The target is a band gap of 1.517 eV for ScInN2 (P4/mmm), with a tolerance of 0.004 eV. The strain along [100] under uniaxial stress is varied, and each setting is calculated with mBJ in VASP. Relaxation of the structures was done earlier, with PBEsol. Only the values -1.5, -1, -0.5 and 0 % can be sampled in the calculations.

A first run at 0 % yields 1.602 eV. Run one used the outermost setting, and the value came out too high. The remaining settings are all on one side. The search moved to -1 %. This run gave 1.544 eV. A linear estimate from the last two runs puts the target near -1.47 %. The closest setting is -1.5 %. It gives 1.514 eV. The value is within the tolerance. No further runs are needed. The search took three runs.